# A search over crystals of space group P3m1 that contain palladium for a given density of states near the Fermi level

Which of these 12 crystals of space group P3m1 that contain palladium has a density of states near the Fermi level of 1.221 states/eV per atom, within 0.040 states/eV per atom? To find out, I calculate the density of states near the Fermi level for one candidate at a time with LDA in SIESTA 5.4.2.

Here is the mean nearest-neighbour distance of each candidate, as known from earlier calculations:

```
candidate      mean nearest-neighbour distance (Å)
CoNiPd2                                     2.4670
InCu2Pd2SnBi2                               2.6423
CuAuPd2                                     2.6246
Pd3TeSe5                                    2.5485
InCuAgPd3                                   2.6253
InAgAuPd3                                   2.7078
PdTeSe                                      2.6017
InCuPd2                                     2.6353
CuPd2Sb                                     2.5985
Ag2PdSn                                     2.7424
In2AuPd2                                    2.6477
InCoAgPd3                                   2.6154
```

For crystals of space group P3m1 that contain palladium, earlier results suggest that the mean nearest-neighbour distance and the density of states near the Fermi level mostly move in opposite directions: a larger mean nearest-neighbour distance tends to mean a lower density of states near the Fermi level. I chose the candidates with this in mind.

I started with In2AuPd2, which gave 0.377 states/eV per atom. Too low, so the search moved to a smaller mean nearest-neighbour distance. The next candidate, CoNiPd2 with 2.4670 Å, gave 1.229 states/eV per atom. Since that is close enough to 1.221 states/eV per atom, this crystal is the one the search was meant to find, and the search ends after two runs.